This section determines the share of Ga replaced by In at which the band gap of GaAlN2 (Cm) reaches 1.4 eV, within 0.1 eV. The answer is obtained from PW91 calculations in GPAW 26.7.0. The crystal structures had been relaxed beforehand with PBE. The available runs are restricted to the settings 0, 33.3, 66.7 and 100 %.

At 0 %, the first run yields 2.9 eV. Because the initial run was made at the extreme setting and its value was too high, the search could continue in one direction only. At 66.7 % the value is 1.9 eV. Since the last step did not go far enough, the setting is advanced to 100 %, which yields 1.4 eV. With this result the target of 1.4 eV is met within the tolerance, and the search ends.

A record of all runs, in the sequence performed, is given in the table below.

```
share replaced (%)  band gap (eV)
0                             2.9
66.7                          1.9
100                           1.4
```